To find the biaxial strain in the (0001) plane at which the minimum direct gap of Al4GaN5 (R3m) comes to 3.721 eV (within 0.010 eV), I ran r2SCAN calculations in VASP 6.6.1. The crystal structures had been relaxed with PBEsol before these calculations. The available runs are at -1.6, -0.8, 0, +0.8 and +1.6 %, and computing at any other setting was not possible.

Starting at +0.8 %, the result is 3.687 eV.

Since the value is too low and a single point gives no direction, I tried 0 % next, which gives 3.744 eV. The search ends without a match. Results for 0 % and +0.8 % bracket 3.721 eV, yet both miss the tolerance. Of the two, 0 % is closer (3.744 eV). A linear estimate puts the target at about +0.32 %.